Which of the crystals that contain yttrium has the volume per atom I was after

To find which of 14 crystals that contain yttrium reaches a volume per atom of 28.292 Å³ (within 0.600 Å³), I ran MACE-MPA-0 in MACE on one candidate after another.

Here are the candidates with their known mean atomic mass:

```
candidate           mean atomic mass (u)
Y2CrCoO6 (P-6m2)                   38.47
YGaIn2N4 (Pm)                      55.54
Y2TiO5 (Cmcm)                      38.21
YMg2 (P6_3/mmc)                    45.84
YAl2GaN4 (Cm)                      33.58
LuYCu6 (R-3m)                      80.64
La4Y2O9 (C2/m)                     58.50
Y3InN4 (I4/mmm)                    54.70
Y3AlN4 (C2/m)                      43.72
LuYAl2O6 (I-42m)                   41.38
Y2In (P6_3/mmc)                    97.54
YScAlN3 (Amm2)                     33.81
YMn6Ge4Sn2 (P-6m2)                 72.81
YScMn2O6 (P-3m1)                   33.97
```

I chose the next candidate using a trend from earlier results: for crystals that contain yttrium, a higher mean atomic mass mostly means a larger volume per atom.

For Y3AlN4, my first candidate, the volume per atom is 13.302 Å³.

That is too low. The next candidate has a higher mean atomic mass. It is Y2In, at 97.54 u, and it gives 28.294 Å³.

So this crystal is the answer, after two runs.